The question addressed here is which pressure brings the band gap of ZrGeO4 (Cmmm) to 2.866 eV, to within 0.008 eV, and it is answered by a series of G0W0@PBE calculations with ABINIT. All calculations start from crystal structures that had been relaxed beforehand with PBEsol. Runs are available at 0, 1.5, 3, 4.5 and 6 GPa and at no other setting.

The first run, at 0 GPa, gives 2.821 eV. With the first run placed at the outermost setting and its result below the target, every remaining candidate lies on one side. The next step is 1.5 GPa, and it gives 2.862 eV. That is close enough to the target, so the search stops at this point, having taken two runs.